## A search through crystals that contain magnesium for a wanted effective hole mass

The question in this part is which of 14 crystals that contain magnesium has an effective hole mass of 0.343 mₑ, within 0.020 mₑ, where the effective hole mass is calculated for one candidate at a time with PBE in Elk 10.4.9. Before these calculations, the structures of the crystals had been relaxed with a different method, PBEsol. From earlier calculations, the band gap is available for every candidate, as shown in the following table.

```
candidate,band gap (eV)
MgSc2Se4 (spinel),1.1
MgTe (wurtzite),2.5
MgSe (wurtzite),2.7
MgTe (zinc blende),2.5
MgZnTe2 (P-4m2),1.6
MgSc2S4 (spinel),1.5
MgCdTe2 (P-4m2),1.5
MgS (rock salt),2.8
Na2MgF4 (I4/mmm),5.9
KMgH3 (cubic perovskite),2.6
MgZnSe2 (P3m1),1.7
MgZnCdTe3 (P3m1),1.1
Mg3P2 (P-3m1),1.2
CaMg2As2 (P-3m1),1.2
```

Since earlier results for crystals that contain magnesium show that a larger band gap generally comes with a larger effective hole mass, this was used as a guide in the search.

I started with KMgH3, and its effective hole mass comes out as 0.697 mₑ. As this is too high, a crystal with a smaller band gap was needed, so MgZnSe2 (band gap of 1.7 eV) came next and gave 0.354 mₑ. This is close enough to the target of 0.343 mₑ, so this crystal is the one that was sought, found after two runs.